Setting the biaxial strain in the (100) plane to obtain a given strain normal to the plane for TiTaRu2 (P4/mmm)

The aim is to find the biaxial strain in the (100) plane that brings the strain normal to the plane of TiTaRu2 (P4/mmm) to 2.032 % within 0.400 %. We calculate this with LDA in SIESTA. We compute this quantity only at -3, -1.5, +1.5 and +3 %.

The search begins at +3 %, which yields −2.566 %.

The value so far is too low. Since a crystal that is stretched in a plane usually gets thinner across it, the next run uses −1.5 %, which gives 2.030 %. This result lies within the tolerance, and the search ends.